## Tuning the band gap of AlInAsP (Pmm2) by pressure

At which pressure does the band gap of AlInAsP (Pmm2) come to 0.98 eV, within 0.01 eV? Calculations with PBE in VASP answer this. Runs are available only at the following settings: 0, 0.5, 1 and 2 GPa.

The search starts at 0 GPa, which gives 0.89 eV. Since the first value, taken at one end of the available settings, was too low, the remaining candidates all lie on a single side. Next comes 0.5 GPa, and it gives 0.93 eV. A linear estimate from the last two runs points to about 1.12 GPa. The run is made at 1 GPa, the nearest available setting, and yields 0.98 eV. The result lies within the tolerance, and the search is finished.